# Finding the biaxial strain in the (10-10) plane for a target in-plane stress in CdPbSeS (R3m)

At which biaxial strain in the (10-10) plane does the in-plane stress of CdPbSeS (R3m) come to 0.916 GPa, within 0.200 GPa? This is answered with calculations in UPET, using PET-OMAD-S. Calculations are available only at -2, -1, +1 and +2 %.

The search starts at -1 %. The result is -0.969 GPa. The current value is too low. From physics, more stretching needs more tensile stress. The search therefore moves to +1 %. This run gives 0.821 GPa. This is within the tolerance of the target. The search stops here.